**Search over biaxial strain in the (0001) plane for a target volume per atom of LaIr3Si2 (P6/mmm)**

Which biaxial strain in the (0001) plane gives LaIr3Si2 (P6/mmm) a volume per atom of 16.799 Å³, to within 0.030 Å³? This is determined by calculations with r2SCAN in the unnamed plane-wave code. The available settings are -3, -2, -1 and 0 %, and runs at any other setting are not possible.

At -3 %, the result is 16.148 Å³. Stretching a crystal usually gives it more volume. With the value too low, -2 % is the next setting, and it yields 16.360 Å³. A linear estimate from the last two runs puts the target near +0.1 %. The next run is at 0 %, the closest setting available, and gives 16.797 Å³. That meets the target of 16.799 Å³. Search complete.

The following table gives all runs in the order in which they were carried out.

| strain (%) | volume per atom (Å³) |
|---|---|
| -3 | 16.148 |
| -2 | 16.360 |
| 0 | 16.797 |